Among 11 manganese-doped crystals that contain cadmium, one with a change in volume per atom of -1.533 %, within 0.100 %, is sought. Candidates are calculated one at a time with PET-OMat-S in UPET.

From earlier calculations, the distance to the site's neighbours of every candidate is already known.

```
candidate	crystal structure	defect	mean distance to neighbours (Å)
ZnCdHgS3	P3m1	Mn-doped, +2% biaxial strain in the (0001) plane, cell of 24 atoms	2.49
CdTe	P3_121	Mn-doped, cell of 24 atoms	2.78
MgZnCdO3	P3m1	Mn-doped, cell of 24 atoms	2.22
Li6ZnCd	R-3m	Mn-doped, cell of 32 atoms	2.94
MgZn4CdO6	Cm	Mn-doped, cell of 24 atoms	2.10
Cd2HgTe2Se	P3m1	Mn-doped, cell of 24 atoms	2.68
CdSe	zinc blende	Mn-doped, cell of 32 atoms	2.56
MgZn2CdO4	Amm2	Mn-doped, cell of 32 atoms	2.09
ZnCdO2	P3m1	Mn-doped, cell of 36 atoms	2.11
Cd2HgSeS2	P3m1	Mn-doped, cell of 24 atoms	2.45
Cd4SeS3	Pmm2	Mn-doped, cell of 32 atoms	2.44
```

Among manganese-doped crystals that contain cadmium, a larger distance to the site's neighbours mostly goes with a smaller change in volume per atom, according to earlier results. The choice of candidate follows this.

First up is Mn-doped ZnCdO2, with a result of 0.689 %.

That is too high, so a crystal with a larger distance to the site's neighbours comes next: Mn-doped CdTe, with 2.78 Å. It gives -1.131 %.

Linear estimate from the last two results: a distance to the site's neighbours of about 2.93 Å. The closest remaining candidate is Mn-doped Li6ZnCd, at 2.94 Å, giving -1.575 %.

This crystal meets the target within the tolerance, which ends the search.